## Crystals of space group Pnma with a given band gap

Which of 10 crystals of space group Pnma has a band gap of 3.49 eV, within 0.20 eV? The band gap is calculated for one candidate at a time with revTPSS in VASP 6.6.1. Structures had previously been relaxed with PBE.

Each candidate's mean atomic mass, known in advance, is given below.

| candidate | mean atomic mass (u) |
|---|---|
| FeB | 33.33 |
| MgCO3 | 16.86 |
| ZrO2 | 41.07 |
| PtSi | 111.58 |
| PdSi | 67.25 |
| CaH2 | 14.03 |
| MnO2 | 28.98 |
| NiSi | 43.39 |
| SrNbO3 | 45.70 |
| LaScO3 | 46.37 |

For crystals of space group Pnma, earlier results indicate that the band gap mostly falls as the mean atomic mass rises: a higher mean atomic mass usually means a smaller band gap. This informs the selection.

FeB is taken first and gives 0.00 eV. Since the value is too low, CaH2 follows, with its lower mean atomic mass of 14.03 u. The result is 3.50 eV. The search ends here, as this crystal fulfils the requirement.